This memo tracks a search: for GaInN2 (P3m1), what pressure brings the volume per atom to 12.97 Å³ within 0.04 Å³? Each run uses PET-OMAD-S in UPET 0.3.1. Keep in mind that the calculations can only be done at 0, 3, 6 and 9 GPa.

First up is 9 GPa, giving 12.73 Å³. So far the result is too low. We know that pressure lowers the volume per atom, so that points to 6 GPa as the next setting. It gives 12.95 Å³. The search ends here, since this is within the tolerance. Total: two runs.